We look for the biaxial strain in the (001) plane at which TiSi (rock salt) has a mean nearest-neighbour distance of 2.522 Å. A deviation of up to 0.002 Å is accepted. Each run is a PBE calculation with GPAW 26.7.0. Runs can be done at -1.5, -1, -0.5 and 0 % and nowhere else. Any answer has to come from one of these settings.

We start at -0.5 %. The result is 2.535 Å.

The search stands at a value that is too high. It is known that stretching a crystal usually moves its atoms apart. Following that, the next setting is -1 %. It gives 2.523 Å.

The result falls within the tolerance. The search is done, with two runs in total.